In this example we search 12 films that contain aluminium for one with a band gap of 5.21 eV, within 0.20 eV. Each candidate's band gap is calculated in turn with r2SCAN+D3(BJ)-ATM in the unnamed plane-wave code.

From earlier calculations we already know the mean nearest-neighbour distance of each candidate:

```json
[
  {"candidate": "AlCu8(100)", "crystal structure": "I4/mmm", "film": "7.6 Å", "mean nearest-neighbour distance (Å)": 2.470},
  {"candidate": "AlGaIn4As6(010)", "crystal structure": "Cm", "film": "18.9 Å", "mean nearest-neighbour distance (Å)": 2.514},
  {"candidate": "AlGaInP3(11-20)", "crystal structure": "P3m1", "film": "5.9 Å", "mean nearest-neighbour distance (Å)": 2.364},
  {"candidate": "TiAl2Ag(110)", "crystal structure": "P4/mmm", "film": "6.1 Å", "mean nearest-neighbour distance (Å)": 2.764},
  {"candidate": "Al3Pt2(10-10)", "crystal structure": "P-3m1", "film": "10.9 Å", "mean nearest-neighbour distance (Å)": 2.474},
  {"candidate": "Al2O3(100)", "crystal structure": "C2/m", "film": "5.8 Å", "mean nearest-neighbour distance (Å)": 1.780},
  {"candidate": "Al6As5P(10-10)", "crystal structure": "P31m", "film": "18.1 Å", "mean nearest-neighbour distance (Å)": 2.405},
  {"candidate": "LaAlO3(11-20)", "crystal structure": "R-3c", "film": "10.7 Å", "mean nearest-neighbour distance (Å)": 1.968},
  {"candidate": "MgAl2In3(10-10)", "crystal structure": "–", "film": "10 Å, Al at the surface", "mean nearest-neighbour distance (Å)": 2.794},
  {"candidate": "ScAlN2(110)", "crystal structure": "P4/mmm", "film": "6.4 Å", "mean nearest-neighbour distance (Å)": 2.060},
  {"candidate": "Al2GaInN4(100)", "crystal structure": "I-4", "film": "11.4 Å", "mean nearest-neighbour distance (Å)": 1.880},
  {"candidate": "K2NaAlF6(110)", "crystal structure": "Fm-3m", "film": "11.5 Å", "mean nearest-neighbour distance (Å)": 2.021}
]
```

In earlier results for films that contain aluminium, the mean nearest-neighbour distance and the band gap mostly move in opposite directions, with a larger mean nearest-neighbour distance going with a smaller band gap. This tells us which candidate to pick.

We start with Al3Pt2(10-10), whose band gap comes out as 0.00 eV. Since the value is too low, we look for a smaller mean nearest-neighbour distance. Al2O3(100) has 1.780 Å, and its result is 5.20 eV. This is within the tolerance, so this crystal is the one we were looking for.